Among 10 crystals of three elements, one with a formation energy of -2.333 eV/atom, within 0.080 eV/atom, was sought. Each candidate was calculated in turn with PBEsol in VASP. Values of the mean nearest-neighbour distance from earlier calculations are given below for all candidates.

| candidate | structure | mean nearest-neighbour distance (Å) |
|---|---|---|
| SrAl2Bi2 | P6_3/mmc | 2.8251 |
| Pb3Se2S | Immm | 2.9908 |
| ZrHf2C3 | P2/m | 2.3088 |
| Al5Ga3N8 | Pm | 1.9010 |
| HfGe3O8 | P2/m | 1.9150 |
| CuAg3S2 | Ibam | 2.3358 |
| TaInNi2 | Heusler | 2.6413 |
| Si3TeO8 | C2 | 1.6489 |
| KAg2Cl3 | Immm | 2.6998 |
| Mg3Se2S | I-4m2 | 2.5135 |

For crystals of three elements, a larger mean nearest-neighbour distance had mostly gone with a higher formation energy in earlier results, and this was used to decide which candidate to try. First, Al5Ga3N8 was calculated: -1.180 eV/atom. Since the value exceeded the target, Si3TeO8, with its smaller mean nearest-neighbour distance of 1.6489 Å, was taken next, giving -2.371 eV/atom. This was the crystal that was sought, and the search stopped after two runs.